This section looks for the biaxial strain in the (0001) plane that gives SiC (wurtzite) a mean nearest-neighbour distance of 1.8929 Å, allowing a tolerance of 0.0010 Å. The calculations were carried out with PBE in VASP. Because the available runs cover just -1, -0.5, 0, +0.5 and +1 %, the question can only be answered to the resolution of these settings.

At +1 %, the first calculation gives 1.9074 Å.

It is known that stretching a crystal usually moves its atoms apart. As the result up to this point was too high, this pointed towards +0.5 %, which gave 1.9001 Å.

The last two runs, joined by a straight line, point to about +0.01 %. At 0 %, the closest setting to that, the value is 1.8929 Å.

The result at 0 %, 1.8929 Å, meets the target of 1.8929 Å, and the search was complete after three runs.

The table below lists all of the runs described above, in the order in which they were carried out.

```
strain (%),mean nearest-neighbour distance (Å)
1,1.9074
0.5,1.9001
0,1.8929
```